Using LDA in GPAW 26.7.0, I search for the number of layers that gives WSe2 (R3m) a minimum direct gap of 1.59 eV, with a tolerance of 0.01 eV. Only the following settings can be used for a run: 1, 2, 3 and 5 layers.

Starting at 2 layers, I get 1.67 eV.

That is too high, and one run does not tell me which way to go, so I make a second run at 3 layers. It gives 1.60 eV.

This result is close enough to the target of 1.59 eV, and I end the search after two runs.